Sc3Al2N5 (C2/m): setting the volume per atom by means of the biaxial strain in the (100) plane

A search was made for the biaxial strain in the (100) plane at which the volume per atom of Sc3Al2N5 (C2/m) equals 10.024 Å³ to within 0.050 Å³, using r2SCAN as implemented in VASP 6.6.1. Calculations are available only at -3, -1.5, 0, +1.5 and +3 %, so the search is confined to these settings.

At 0 %, the initial run yields 10.259 Å³.

It is known that stretching a crystal usually gives it more volume. As the result so far was too high, the search continued with -1.5 %, yielding 10.028 Å³.

This is close enough to the target of 10.024 Å³, and the search ended after two runs.